# Search for a given effective hole mass in crystals that contain arsenic

Aim: among 13 crystals that contain arsenic, find one with an effective hole mass of 1.190 mₑ, within 0.040 mₑ. Candidates are calculated one by one with PBE in VASP.

The table lists the minimum direct gap of each candidate, as known from earlier calculations.

\begin{tabular}{lrr}
\hline
candidate & structure & minimum direct gap (eV) \\
\hline
Al4AsP3 & R3m & 2.25 \\
Ga5AsP4 & I-4m2 & 1.24 \\
Al5GaAs4P2 & Cm & 1.69 \\
VBi2AsO8 & I-4 & 2.43 \\
Al3Ga3As5N & Pmm2 & 0.54 \\
LaMnFeIr2As12 & P-1 & 0.58 \\
AlGa5As2P4 & P3m1 & 0.80 \\
Ga6AsP5 & C2 & 1.32 \\
Al7As6P & Imm2 & 1.45 \\
Ga3AsP2 & I-4m2 & 1.05 \\
Al6InAs6P & Imm2 & 1.29 \\
OsAsP & Pmn2\_1 & 1.03 \\
Li5AsO & F-43m & 0.36 \\
\hline
\end{tabular}

Among crystals that contain arsenic, those whose minimum direct gap is larger have mostly shown a larger effective hole mass in earlier results. The search uses this as a guide.

First candidate: Ga6AsP5, with an effective hole mass of 0.176 mₑ. Since the result falls short of the target, the next candidate is chosen with a larger minimum direct gap. This is VBi2AsO8, with a minimum direct gap of 2.43 eV, and its calculation yields 1.206 mₑ. This is the crystal that was wanted, and the search ends.